Finding a wanted minimum direct gap among crystals that contain carbon

Aim: among 9 crystals that contain carbon, find one with a minimum direct gap of 2.304 eV, within 0.100 eV. Candidates are calculated one by one with G0W0@PBE in VASP 6.6.1. The geometries used here were relaxed with PBE beforehand. Already known for all candidates is the mean atomic mass:

| candidate | structure | mean atomic mass (u) |
|---|---|---|
| HfC | P6_3mc | 95.3 |
| SnC7 | P-43m | 25.3 |
| GeC7 | P-43m | 19.6 |
| TiC | P3m1 | 29.9 |
| BC2N | P222_1 | 12.2 |
| SiSn3C4 | P-43m | 54.0 |
| Si3Ge2C5 | P3m1 | 29.0 |
| TiSiC2 | R3m | 25.0 |
| SiC7 | P-43m | 14.0 |

The choice is guided by earlier results for crystals that contain carbon: a higher mean atomic mass has mostly come with a smaller minimum direct gap. First candidate: Si3Ge2C5, with a minimum direct gap of 4.116 eV. To come down, the next choice is SiSn3C4, whose mean atomic mass of 54.0 u is higher. It gives 2.269 eV. With this result the search has found its crystal, after two runs.